**Candidates among crystals that contain phosphorus with a prescribed minimum direct gap**

Among 11 crystals that contain phosphorus, one with a minimum direct gap of 2.2 eV, within 0.1 eV, was searched for by calculating candidates one by one with vdW-DF-cx in SIESTA. Values of the volume per atom from earlier calculations are available for all candidates and are collected in the table below.

| candidate | volume per atom (Å³) |
|---|---|
| In5AsP4 (R3m) | 26.8 |
| PHF2 (P2_12_12_1) | 11.8 |
| Al3As2P (I-4m2) | 22.6 |
| Al3CuP2Te2 (P-4m2) | 24.2 |
| MgSiP2 (Pna2_1) | 21.3 |
| GaIn5P6 (P-4m2) | 25.3 |
| K3P (P6_3/mmc) | 34.7 |
| Mg2PCl (R3m) | 25.8 |
| Mg2PI (R3m) | 30.5 |
| Mg2PBr (R3m) | 27.9 |
| Cd2Ge2AsP3 (C2) | 23.4 |

Guided by earlier results for crystals that contain phosphorus, candidates were chosen on the basis that a larger volume per atom mostly goes with a smaller minimum direct gap among them. Starting with Cd2Ge2AsP3, we obtain a minimum direct gap of 0.4 eV. The result falls short of the target. Moving to a smaller volume per atom, we calculated MgSiP2 (21.3 Å³) and obtained 1.9 eV. With the value below the target, we turned to PHF2, whose volume per atom is smaller at 11.8 Å³, giving 2.8 eV. With the results in hand and the search rule applied, the wanted crystal is expected to have a volume per atom between 11.8 Å³ and 21.3 Å³. Among the candidates not yet tried, none lies in that range, and the search therefore ends here. The closest value was found for MgSiP2, namely 1.9 eV.